This search looks for the share of Zn replaced by Co that brings the volume per atom of MgZn3Cd2O6 (Cm) to 13.48 Å³, to within 0.04 Å³, using PBE calculations in Quantum ESPRESSO. The set of permitted settings is limited to 0, 33.3, 66.7 and 100 %.

At 66.7 %, the first run yields 13.57 Å³.

With one result too high and no direction known, the next run goes to 33.3 %. It gives 13.64 Å³.

The result moved away from the target, so the search turns to 100 %, on the other side. It gives 13.37 Å³.

Between 66.7 % and 100 % the result passes the target of 13.48 Å³, but both values stay outside the tolerance and no further setting is available. The best result is 13.57 Å³, at 66.7 %. A straight line through the two results reaches the target at about 82 %.